Finding the right biaxial strain in its plane for a chosen minimum direct gap in NbReS4 (single layer)

For NbReS4 (single layer), the aim is a minimum direct gap of 1.92 eV, within 0.02 eV. The question is what biaxial strain in its plane gets there, and HSE06@PBE calculations in GPAW answer it. Structural relaxation was done beforehand, with PBEsol. Not every setting is open to calculation. Runs can be carried out at 0, +1.2, +2.4 and +4.8 % only.

The first run, at 0 %, gives 2.07 eV. With the first run at a limit of the range and its value too high, the remaining candidates all lie on one side. Trying +2.4 % next gives 1.88 eV. The target lies between the results at 0 % and +2.4 %, so the next run is at +1.2 %, between the two. It gives 1.98 eV. No available setting hits the target. Between the neighbouring settings +1.2 % and +2.4 %, the results bracket 1.92 eV without either being close enough. Of the pair, +2.4 % comes nearest, at 1.88 eV. Drawing a straight line between the two results suggests the target would be met at about +1.9 %.